Question: which of 16 crystals that contain mercury has a minimum direct gap of 0.733 eV, within 0.070 eV? Method: r2SCAN in VASP, one candidate per run.

The table below gives the known mean atomic mass of every candidate.

| candidate | structure | mean atomic mass (u) |
|---|---|---|
| CdHgS2 | R3m | 94.28 |
| MgHgTeSe | Pmm2 | 107.87 |
| La2NiHgO6 | R-3 | 63.31 |
| Cd2HgTe3 | I-4m2 | 134.70 |
| Ag2HgI4 | P-42m | 131.99 |
| HgZnTe2 | R3m | 130.29 |
| HgCdTe2 | P3m1 | 142.05 |
| Cd5HgSe2S4 | P3m1 | 87.40 |
| Mg5HgTe6 | Cm | 90.64 |
| Zn4HgTe5 | I-4 | 110.01 |
| ZnCd2HgS4 | Pm | 77.38 |
| Ca2HgC3N6 | C2/m | 33.40 |
| Mg3Hg2O5 | R-3m | 55.41 |
| ZnHg3SeS3 | Pm | 105.29 |
| AlHgAsSe | R3m | 95.37 |
| HgPbSe2 | P3m1 | 141.43 |

Earlier results for crystals that contain mercury show that a higher mean atomic mass mostly goes with a smaller minimum direct gap. This guides the choice of candidates.

HgZnTe2 is calculated first. It gives 0.247 eV. Below the target. The search turns to ZnHg3SeS3, whose mean atomic mass is 105.29 u, a lower value. Its result is 0.247 eV. The value falls short. Moving to a lower mean atomic mass, the next candidate is ZnCd2HgS4 (77.38 u). It gives 1.174 eV. The last two points, joined by a straight line, reach the target near a mean atomic mass of 90.66 u. Mg5HgTe6 is the nearest candidate left (90.64 u). It gives 2.066 eV. Mg5HgTe6 did not behave as the rule of thumb expects. Its result went further from the target. So the mean atomic mass alone does not decide. As the result exceeds the target, the next candidate should have a higher mean atomic mass. AlHgAsSe, with 95.37 u, yields 0.671 eV. This crystal is the one sought. The search ends.